## A target transverse speed of sound among crystals that contain tin

Sought: a crystal among 8 crystals that contain tin with a transverse speed of sound of 2.461 km/s, to within 0.060 km/s. Calculations use PET-OMAD-S in UPET, one candidate after another. Each candidate's mean nearest-neighbour distance is known from earlier calculations and appears in the following table.

```
candidate,structure,mean nearest-neighbour distance (Å)
SrSnO3,cubic perovskite,2.1975
Si5Sn3,Pm,2.4364
Si5GeSn2,P1,2.4127
K4AlAgSn2,C2/m,3.1425
Mg2SiSnN4,Pc,1.8703
Si5Ge6Sn,Pm,2.4084
Si3Sn3N8,R3,1.8067
Ge3SnSe4,C2/m,2.7707
```

Earlier results for crystals that contain tin show that those with a larger mean nearest-neighbour distance mostly have a lower transverse speed of sound, and this guides the choice. Si3Sn3N8 comes first. Its transverse speed of sound is 3.608 km/s. Since the value is too high, Si5Sn3 follows, with its larger mean nearest-neighbour distance of 2.4364 Å. The result is 2.755 km/s. A straight line through the last two results puts the target at a mean nearest-neighbour distance of about 2.6534 Å. Of those left, Ge3SnSe4 comes nearest (2.7707 Å), and it gives 2.194 km/s. No untried candidate has a mean nearest-neighbour distance between 2.4364 Å and 2.7707 Å, which is where the results so far and the search rule put the wanted crystal. The search therefore stops. Its closest result was 2.194 km/s, for Ge3SnSe4.